I searched for the pressure at which the lattice parameter b of SiGeSn2O8 (Cmmm) comes to 6.4963 Å, with a tolerance of 0.0050 Å, running SevenNet-0 in SevenNet 0.13.0. Keep in mind that I can only compute at 0, 2, 4 and 8 GPa.

My first run was at 0 GPa, which gives 6.5452 Å. So far the value is too high. We know that pressure usually shortens the lattice parameters, so the next setting I tried was 2 GPa. It gave 6.5200 Å. From a linear estimate on the last two runs, the target should be at about 3.9 GPa. I went with 4 GPa, the nearest option, and it gives 6.4962 Å. That falls inside the tolerance, and the search took three runs in total.